The task is to find, among 11 crystals of four elements, a crystal whose band gap is 4.37 eV, within 0.10 eV. Each candidate is calculated in turn with DD-RSH-CAM+SOC as implemented in the unnamed code. Prior to these calculations, the structures were relaxed with r2SCAN.

For all candidates, the mean atomic mass is known in advance, as given in the following table.

```
candidate,structure,mean atomic mass (u)
SiGeSn2O8,Cmmm,38.84
Ba2ZrSnO6,Fm-3m,58.06
ZrTiSi2O8,Immm,26.94
Ba2LaNbO6,C2/m,60.25
ZrTiGe2O8,Immm,34.36
SiSn2PbO8,Cmmm,50.06
Ba2ZrGeO6,Fm-3m,53.45
Ba2ZrHfO6,Fm-3m,64.04
Y2InCu3O6,C2/m,48.27
HfSiSn2O8,Cmmm,47.67
ZrHf2TiO8,Immm,52.01
```

The choice of the next candidate follows a tendency seen in earlier results for crystals of four elements, where a higher mean atomic mass mostly goes with a larger band gap.

Starting with Ba2LaNbO6, we obtain a band gap of 5.77 eV.

The result lies above the target. Moving to a lower mean atomic mass, we calculate HfSiSn2O8 (mean atomic mass 47.67 u) and find 5.58 eV.

Because this is too high, the search moves to SiGeSn2O8, a crystal with a lower mean atomic mass of 38.84 u. Its result is 5.05 eV.

From the last two results, a linear estimate suggests a mean atomic mass of about 27.51 u. We therefore calculate ZrTiSi2O8, whose mean atomic mass of 26.94 u is the closest left, and obtain 4.21 eV.

Since the result is too low, the next candidate should have a higher mean atomic mass. We choose ZrTiGe2O8, with 34.36 u, and obtain 4.32 eV.

This crystal is therefore the one that was sought, and the search ends after five runs.